# Finding the share of Ag replaced by Cu that gives AgBr (zinc blende) a chosen lattice parameter a

Using PET-MAD-S 1.6 in UPET 0.3.1, I searched for the share of Ag replaced by Cu at which AgBr (zinc blende) has a lattice parameter a of 6.26 Å, with a tolerance of 0.03 Å. For this part of the report, the only settings that could be modelled were 0, 25, 75 and 100 %.

A first run was made at 100 %, and the result is 5.65 Å.

The first run used the setting at one end of the available range, and the value it gave was too low. This meant that only the settings on one side of it were left to try, so the next run used 25 %, which gave 6.09 Å.

Moving in the same direction but further, to 0 %, gives 6.25 Å.

The result is within the tolerance of the target, so the search finished after three runs.